The task is to find the biaxial strain in the (001) plane at which SiGe3O8 (Cmmm) has a density of 5.547 g/cm³, to within 0.020 g/cm³. The calculations use rigid-ion Morse in LAMMPS. Only the following settings are available for runs: 0, +1, +2 and +3 %.

The run at 0 % comes first and gives 5.662 g/cm³. Because stretching a crystal usually lowers its density, a result that is too high points toward +2 %. Running at +2 %, we obtain 5.510 g/cm³.

Between 0 % and +2 % the value must pass the target. Trying +1 %, we get 5.586 g/cm³. Between +1 % and +2 %, which are adjacent settings, the result crosses the target of 5.547 g/cm³. Neither of them is within the tolerance, however. Of the two, +2 % comes closest with 5.510 g/cm³. Drawing a straight line between the two results, we would expect the target at about +1.5 %.